Among 9 crystals that contain tellurium, which one has a density of 6.762 g/cm³? The tolerance is 0.200 g/cm³. Candidates are calculated one after another with PBEsol in VASP. For every candidate, the mean atomic mass is known in advance. It is listed below.

| candidate | mean atomic mass (u) |
|---|---|
| Al4TeSeS2 (Fmm2) | 47.3 |
| Zn3Hg2Te4Se (Imm2) | 118.7 |
| GePb4Te5 (R-3m) | 153.9 |
| PtGeTeSe (P4/mmm) | 118.6 |
| GaAsTeS2 (Imm2) | 67.3 |
| Pb3TeSeS (I4mm) | 143.4 |
| SnPb2Te2Se (P-3m1) | 144.5 |
| GeSnBi2Te5 (Cm) | 138.6 |
| TeSeO4 (Ima2) | 45.1 |

Among crystals that contain tellurium, a higher mean atomic mass mostly goes with a higher density. The search uses this rule to choose the next candidate. We start with GePb4Te5. The calculation gives 8.042 g/cm³. Too high, so we move to a lower mean atomic mass. The candidate is Zn3Hg2Te4Se, at 118.7 u. The calculation yields 6.710 g/cm³. This is the crystal that was looked for. No further candidates need to be checked.